For MgAl (R-3m), I look for the share of Al replaced by In that brings the bulk modulus to 55.69 GPa, with a tolerance of 0.50 GPa. Each run is a PBEsol calculation in the unnamed code. I can only run the calculation at the following settings: 0, 25, 50, 75 and 100 %.

My first run is at 25 %. The result is 52.31 GPa. That is too low, and a single run does not tell me which way to go, so I make a second run at 50 %. It gives 49.87 GPa. That moved the value away from the target, so I turn around and go to 0 %, which gives 55.49 GPa. This is within the tolerance, so the search ends here.

To close, I list the runs described above in the table below, kept in the order in which I ran them.

| share replaced (%) | bulk modulus (GPa) |
|---|---|
| 25 | 52.31 |
| 50 | 49.87 |
| 0 | 55.49 |